Setting the strain along [1-100] under uniaxial stress to reach a wanted volume per atom for HfMoN2 (P-6m2)

Here is a search problem. For HfMoN2 (P-6m2), at which strain along [1-100] under uniaxial stress does the volume per atom come to 10.89 Å³ within 0.01 Å³? The runs use MACE-MPA-0 in MACE. For this exercise, a calculation can be done at -3, -2, -1 and 0 %, but not in between or beyond these values.

Run one is at 0 % and yields 11.03 Å³. The value so far is too high. Since stretching a crystal usually gives it more volume, the next setting should be −1 %. It gives 10.98 Å³.

A straight line through the last two runs reaches the target at about −2.8 %. The nearest available setting is −3 %, and it gives 10.89 Å³. That is close enough to the target of 10.89 Å³, and we can stop.